On the biaxial strain in the (0001) plane required for a target elastic constant C44 in ScInN2 (P3m1)

At which biaxial strain in the (0001) plane the elastic constant C44 of ScInN2 (P3m1) reaches 62.18 GPa, within 2.00 GPa, is determined below by a series of PBEsol calculations in Quantum ESPRESSO. The available runs are restricted to the settings 0, +1.2, +2.4 and +3.6 %.

The initial run is made at 0 % and gives 48.92 GPa. Because the initial run was made at the extreme setting and its value was too low, the search could continue in one direction only. At +2.4 % the value is 61.90 GPa. This lies within the tolerance, and the search is complete after two runs.